A film height of 3.71 Å, within 0.03 Å, was sought for HfSn2SeS5 (sheet) by varying the share of S replaced by P. All runs were performed with PBEsol in VASP 6.6.1. Results can be obtained at 0, 6.67, 10 and 20 %, and at no other settings.

The first run, at 6.67 %, gave 3.25 Å. As the value was too low and the direction of change was not yet known, a second run was made at 10 %. It gave 3.29 Å.

The direction proved correct but the step too small, and a further run at 20 % gave 3.69 Å. This result is within the tolerance, so the search was concluded.